# Which of the crystals of two elements has the wanted minimum direct gap

Candidates are 8 crystals of two elements. Want minimum direct gap at 2.08 eV, within 0.10 eV. rMGGAC in VASP, one at a time. Geometry came from an earlier relaxation with HSE06+D3, not with the method used here.

Mean atomic mass for all candidates, known beforehand:

| candidate | structure | mean atomic mass (u) |
|---|---|---|
| WS2 | P6_3/mmc | 82.65 |
| Se2C | rutile | 56.65 |
| CO2 | rutile | 14.67 |
| CS2 | rutile | 25.38 |
| WSe2 | P6_3/mmc | 113.93 |
| SiS2 | P2_1/c | 30.74 |
| PtS2 | CdI2 type | 86.40 |
| SO2 | Aea2 | 21.35 |

Among crystals of two elements, earlier results link a higher mean atomic mass to a smaller minimum direct gap in most cases. The choice follows this.

1. First candidate: CS2. Minimum direct gap: 3.70 eV.
2. Too high. Next comes SiS2, whose mean atomic mass is higher at 30.74 u. Its result is 4.27 eV.
3. SiS2 moved away from the target, against the rule of thumb. So mean atomic mass is not all that counts. Search continues. Over target, so higher mean atomic mass next. Candidate WS2, mean atomic mass 82.65 u. Result: 2.07 eV.

This crystal is the one we wanted. Search done after three runs.